At which biaxial strain in the (100) plane does the density of ZnCd2Te2Se (Imm2) reach 5.69 g/cm³, within 0.01 g/cm³? Calculations with PBEsol in Quantum ESPRESSO answer the question. Calculations are available only at 0, +1, +2 and +3 %.

At +2 %, the first calculation gives 5.63 g/cm³.

So far the value is too low. It is known that stretching a crystal usually lowers its density, and this points to +1 % as the next setting. The calculation there gives 5.69 g/cm³.

That is close enough to the target of 5.69 g/cm³, and the search stops here.